We look for the strain along [100] under uniaxial stress that gives SiGeO4 (Cmmm) a density of 5.08 g/cm³, to within 0.01 g/cm³. Each run is a rigid-ion Morse calculation in LAMMPS 22 Jul 2025. We may pick from -2.4, -1.2, 0, +1.2 and +2.4 %. No other setting can be run.

The search begins at 0 %, with a result of 5.14 g/cm³.

Our value is too high. Because stretching a crystal usually lowers its density, the search moves toward +2.4 %. That run gives 5.08 g/cm³. This is within the tolerance. The search ends.